Which share of Co replaced by Ni gives the wanted density of states near the Fermi level for Al3Co2 (P-3m1)

I looked for the share of Co replaced by Ni at which Al3Co2 (P-3m1) has a density of states near the Fermi level of 0.309 states/eV per atom, within 0.010 states/eV per atom. The runs used PBEsol in VASP. Keep in mind that the settings are limited to 0, 33.3, 50, 83.3 and 100 %.

The starting point was 100 %, which gave 0.287 states/eV per atom.

My first run was at an end of the range. The value came out too low. That leaves settings on one side only, so I moved to 83.3 %. It gives 0.346 states/eV per atom. No setting hits the target. 83.3 % and 100 % sit next to each other, and 0.309 states/eV per atom falls between their results. Neither is close enough. The best is 100 % at 0.287 states/eV per atom. Linear interpolation puts the target at about 94 %.